### Finding among crystals of space group P4/mmm that contain nickel a crystal with a given density

This search looks among 9 crystals of space group P4/mmm that contain nickel for one whose density equals 8.5 g/cm³, within 0.1 g/cm³. Candidates are calculated one after the other with PBEsol in VASP.

The mean atomic mass of each candidate is already known and is listed below.

| candidate | mean atomic mass (u) |
|---|---|
| Co2NiRu | 69 |
| Fe5Co4Ni | 57 |
| CoNiW2 | 121 |
| Sm2NiSnO6 | 57 |
| AlCoNi6 | 55 |
| NbZnNi2 | 69 |
| NbZn2Ni9 | 63 |
| MgNiH2 | 21 |
| Fe5Ni4Pt | 71 |

For crystals of space group P4/mmm that contain nickel, earlier results indicate that the density is mostly higher where the mean atomic mass is higher. The search uses this to decide which candidate to try.

The first crystal to be calculated is Fe5Co4Ni, and the result is 8.7 g/cm³.

Because the value is too high, the search turns to AlCoNi6, which has a lower mean atomic mass (55 u). The calculation gives 8.5 g/cm³.

The search is complete after two runs, because this crystal matches the target within the tolerance.